Which of 13 crystals with the Heusler structure has a volume per atom of 16.014 Å³, within 0.300 Å³? To answer this, the volume per atom is calculated with PBEsol in VASP for one candidate after another.

The known mean atomic mass of all candidates is listed below.

| candidate | mean atomic mass (u) |
|---|---|
| MnRh2Sn | 94.87 |
| TbInAu2 | 166.92 |
| MnNi2Ge | 61.24 |
| ZrCo2Sn | 81.95 |
| Al2PtIr | 110.32 |
| Li2MgPb | 61.35 |
| LuInAu2 | 170.93 |
| MnAlCo2 | 49.95 |
| LiAlAg2 | 62.42 |
| TiTaMo2 | 105.18 |
| MgGaNi2 | 52.85 |
| MnMo2Si | 68.73 |
| TaNbMo2 | 116.44 |

In earlier results for crystals with the Heusler structure, the mean atomic mass and the volume per atom mostly rise together, so that a higher mean atomic mass tends to mean a larger volume per atom. The candidates are picked with this in mind.

The search begins with LiAlAg2. Its volume per atom is 15.168 Å³. The result is below the target. We therefore move to a crystal with a higher mean atomic mass, namely ZrCo2Sn (81.95 u), which gives 14.911 Å³. The result for ZrCo2Sn moved away from the target, against the rule of thumb, so the mean atomic mass does not settle the matter on its own. The search continues. Since the value is too low, the next choice is TiTaMo2, with a higher mean atomic mass of 105.18 u. The result is 15.841 Å³. This crystal meets the requirement, and the search ends here.